### Volume per atom of Ga4InN5 (R-3m) as a function of biaxial strain in the (0001) plane

PBEsol calculations with the unnamed plane-wave code locate the biaxial strain in the (0001) plane giving Ga4InN5 (R-3m) a volume per atom of 9.846 Å³ (tolerance 0.020 Å³). Calculations are available only at -1, -0.5, 0, +0.5 and +1 %.

A first calculation at -0.5 % yields 9.936 Å³.

Because stretching a crystal usually gives it more volume, a value that is too high points to -1 %. It gives 9.856 Å³.

After two runs, the result at -1 %, 9.856 Å³, matches the target.